The aim was a density of 7.777 g/cm³ for NbC (rock salt), with a tolerance of 0.009 g/cm³, reached by varying the pressure. All runs were done in CP2K at the PBE level. Runs were available for 0, 2.5, 5 and 7.5 GPa, and only for these.

A first run was made at 0 GPa. It gave 7.656 g/cm³.

The result up to this point was too low, and pressure raises the density. The search accordingly moved to 5 GPa, where the value was 7.780 g/cm³. The target was reached at 5 GPa, with 7.780 g/cm³. The search took two runs.